Aim: find which of 13 crystals of space group P6_3/m reaches a density of 4.208 g/cm³, give or take 0.100 g/cm³. Method MACE-MPA-0, program MACE, one crystal at a time. Known mean atomic mass of each candidate:

```
candidate,mean atomic mass (u)
Si3N4,20.04
Ge3N4,39.13
SiAs2O7,28.99
LaCl3,61.31
Sb3Te4,125.10
Sr3MnN3,51.40
Ba3FeN3,72.84
Sn3N4,58.88
GdCl3,65.90
LaH3O3,27.13
SiSb2O7,38.36
PrH3O3,27.42
Sc2P3H3O9,19.40
```

In earlier results for crystals of space group P6_3/m, mean atomic masses and densities mostly rise together, a higher mean atomic mass with a higher density. That guides which candidate I try.

I start with Ge3N4: 5.131 g/cm³. Too high, so next a crystal with a lower mean atomic mass: Sc2P3H3O9, at 19.40 u. It gives 2.274 g/cm³. The linear estimate from the last two results is a mean atomic mass of roughly 32.76 u. The closest remaining candidate is SiAs2O7, at 28.99 u. Result: 3.553 g/cm³. Drawing a straight line through the last two points, I expect the target near a mean atomic mass of 33.90 u. I take SiSb2O7 (38.36 u) and get 4.234 g/cm³. That is the one. I stop here.